# The biaxial strain in the (111) plane at which SrTe (rock salt) reaches the wanted mean nearest-neighbour distance

You wanted to know what biaxial strain in the (111) plane brings the mean nearest-neighbour distance of SrTe (rock salt) to 3.30 Å, give or take 0.01 Å. I ran PBEsol calculations in GPAW to find out. The set-up only allows runs at 0, +1.2, +2.4 and +3.6 %, so I can't check any intermediate values.

A first calculation at +3.6 % came out at 3.35 Å. Because stretching a crystal usually moves its atoms apart, a value that is too high tells you which side of the range to search. I therefore went to +1.2 % and got 3.32 Å.

Fitting a straight line to the last two runs points to about −0.4 %. The run at 0 %, as close to that as the settings allow, gave 3.30 Å. That falls within the tolerance, so no further runs were needed.